Calculations with PBEsol in VASP are used to locate the thickness of a film with (100) faces at which the electron affinity of MgZnCdO3 (Imm2) reaches 4.636 eV to within 0.020 eV. Runs are limited to 5, 6.7, 8.3 and 10 Å, and no intermediate settings are available.

A first calculation is made at 5 Å and gives 4.286 eV.

At the extreme setting used first, the value was too low. Settings on one side are therefore the only ones left, and 6.7 Å was tried next. It gave 4.495 eV.

The direction was correct, but the step was not large enough, so a run at 8.3 Å follows. It yields 4.549 eV.

The change was in the right direction but too small, so we move further to 10 Å and obtain 4.639 eV.

The result is within the tolerance of the target value, so no further runs are needed.